### Determination of the thickness of a film with (11-20) faces at which TaN (WC type) attains a target mean nearest-neighbour distance

The question addressed was at which thickness of a film with (11-20) faces the mean nearest-neighbour distance of TaN (WC type) attains 2.173 Å, within 0.003 Å. It was answered by PBE calculations performed with Quantum ESPRESSO. No runs can be carried out except at 5.9, 7.4, 8.9 and 10.3 Å.

The first run, at 7.4 Å, gave 2.150 Å. With the value below the target and only one run available, a second point was required. At 8.9 Å, 2.160 Å was obtained. The target was approached but not reached. The setting was therefore advanced to 10.3 Å, which gave 2.172 Å. The target of 2.173 Å is thus met within the tolerance, and the search is ended after three runs.